Target: effective hole mass = 1.9 mₑ ± 0.1 mₑ. Candidates: 13 crystals that contain scandium. Method: r2SCAN in VASP, one candidate per run. Before the calculations reported here, each structure was relaxed using PBEsol. Earlier calculations give the following values of band gap for the candidates.

| candidate | structure | band gap (eV) |
|---|---|---|
| ScInO3 | C2/m | 3.6 |
| Lu2ScTaO7 | Ama2 | 3.8 |
| YSc3InN5 | Cm | 1.1 |
| Sc3Ga2InN6 | P2/m | 1.7 |
| ScBiO3 | R3c | 3.5 |
| LiScO2 | P4_12_12 | 4.9 |
| ScGaAsN | P3m1 | 0.8 |
| Sc2AlGaO6 | P-6m2 | 3.8 |
| LaLuSc2O6 | P-3m1 | 3.6 |
| ScInN2 | I-42d | 2.3 |
| Sc3Al2GaN6 | Cm | 3.0 |
| YSc2Al3N6 | C2/m | 1.4 |
| Sc2AlN3 | Cm | 1.7 |

Among crystals that contain scandium, a larger band gap has in earlier results mostly gone with a larger effective hole mass. The choice of candidates follows this rule.

Calculation begins with YSc2Al3N6, which gives 0.5 mₑ.

The value is below the target, which calls for a larger band gap. Sc3Al2GaN6, at 3.0 eV, gives 1.5 mₑ.

Since the value lies below the target, ScInO3 is chosen for its larger band gap of 3.6 eV. It yields 2.7 mₑ.

From a straight line through the two latest results, the band gap sought is about 3.2 eV, so ScBiO3, whose band gap of 3.5 eV is nearest among those remaining, is calculated next. It gives 1.8 mₑ.

The target of 1.9 mₑ is met by ScBiO3, at 1.8 mₑ, after four runs.